**A search of films with (010) faces for a given ionisation energy**

Which of 11 films with (010) faces reaches an ionisation energy of 4.99 eV, within 0.10 eV? Candidates are calculated one after another with PBEsol in VASP.

For each candidate, the band gap is available from earlier calculations. The values are as follows.

```
candidate         crystal structure    film  band gap (eV)
PbCO3(010)                     Pnma  10.3 Å            3.4
In6Sb2AsP3(010)                  Cm   6.5 Å            0.4
TaInO4(010)                    P2/c  11.6 Å            3.1
HfTiO4(010)                      Pc  14.8 Å            2.9
Al2In3As3P2(010)                 Cm   8.3 Å            1.2
CdBiBrO2(010)                P2_1/m   4.2 Å            3.0
CsInSe3(010)                 P2_1/c  11.8 Å            1.6
Zn4CdTeSe4(010)                Imm2   4.1 Å            1.5
BaSnS2(010)                  P2_1/c   6.0 Å            1.9
ZrTiO4(010)                  P2_1/m   7.7 Å            3.8
AlAsN2O(010)                     Cc   5.8 Å            1.8
```

Among films with (010) faces, a larger band gap has mostly gone with a higher ionisation energy in earlier results. The search uses this to choose candidates. Starting with CdBiBrO2(010), the calculated ionisation energy is 6.68 eV. To bring the value down, Zn4CdTeSe4(010) (band gap 1.5 eV, so smaller) is tried: 5.00 eV. That meets the target within the tolerance. This crystal is the one sought, and the search ends here.